Which of the crystals that contain cadmium has the wanted volume per atom

Among 13 crystals that contain cadmium, one with a volume per atom of 28.85 Å³, within 0.70 Å³, is wanted. Calculations with PBE in VASP treat one candidate at a time.

The table below lists the mean atomic masses of the candidates, which are already known.

| candidate | structure | mean atomic mass (u) |
|---|---|---|
| CdS | R3m | 72 |
| CdGe3 | I4/mmm | 83 |
| Cd3Cl2 | P4/mmm | 82 |
| Zn2CdSe3 | P6_3mc | 80 |
| Mg2CdS3 | I-4m2 | 43 |
| Cd4O3 | I4/mmm | 71 |
| Cd3Cl2 | P1 | 82 |
| CdTeSe3 | R-3m | 95 |
| Be2Cd | rutile | 43 |
| BeCd3Te4 | P-43m | 107 |
| CdH2 | P4/mmm | 38 |
| Cd4S3 | P-43m | 78 |
| CdTe3 | Cu3Au type | 124 |

The choice is guided by a trend seen in earlier results for crystals that contain cadmium. In these, the volume per atom is mostly larger where the mean atomic mass is higher.

We begin with Cd4O3, which gives 15.51 Å³.

This is too low, so a crystal with a higher mean atomic mass comes next. It is CdTe3, with a mean atomic mass of 124 u, and it gives 28.43 Å³.

The result falls within the tolerance around the target. This crystal is therefore the one looked for, found after two runs.